Among 17 crystals of two elements, we seek one with a Debye temperature of 684 K within 40 K. The Debye temperature is calculated for one candidate at a time with PET-OMat-S in UPET 0.3.1. The candidates and their known mean atomic mass are listed as follows.

```
candidate	structure	mean atomic mass (u)
SiO2	P4_2/mnm	20
Cu3Rh	Cmmm	73
NbZn3	Cu3Au type	72
TaW7	P2/m	183
VNi3	Pmmn	57
CuI	zinc blende	95
ZnSe	wurtzite	72
YPd3	Cu3Au type	102
Au5Sb	R32	184
SiC	zinc blende	20
TlBr	rock salt	142
TiB2	P6/mmm	23
Ni3Pd	R-3m	71
CoNi7	Fm-3m	59
GaAs	wurtzite	72
BAs	zinc blende	43
HfSe	NiAs type	129
```

Within crystals of two elements, a higher mean atomic mass has mostly been found together with a lower Debye temperature in previous results, and this observation informs which candidate is examined next. The initial candidate, YPd3, returns a Debye temperature of 286 K. This result is too low, so a crystal with a lower mean atomic mass is chosen next: BAs, with a mean atomic mass of 43 u. It gives 656 K. With this result, the desired crystal has been found after two runs in total.